# Biaxial strain in the (0001) plane as a control on the density of states near the Fermi level of Hf2P (P-62m)

The study seeks the biaxial strain in the (0001) plane at which Hf2P (P-62m) has a density of states near the Fermi level of 0.825 states/eV per atom, within 0.010 states/eV per atom. We run PBE in CP2K 2026.2 to find it. The crystal structures stem from an earlier r2SCAN relaxation. Runs are available at -1.5, 0, +1.5 and +3 % and at no other setting.

The search begins at 0 %, which gives 0.684 states/eV per atom. Too low so far. Lacking a direction from a single run, we calculate at +3 % and obtain 0.867 states/eV per atom. Since the results at 0 % and +3 % bracket the target, the next run uses +1.5 %, which lies between them, and yields 0.824 states/eV per atom. This falls inside the tolerance, and no further run is needed.

All runs described so far appear below, listed in the order of execution.

```
strain (%)  DOS within 0.2 eV of the Fermi level (states/eV per atom)
0                                                               0.684
3                                                               0.867
1.5                                                             0.824
```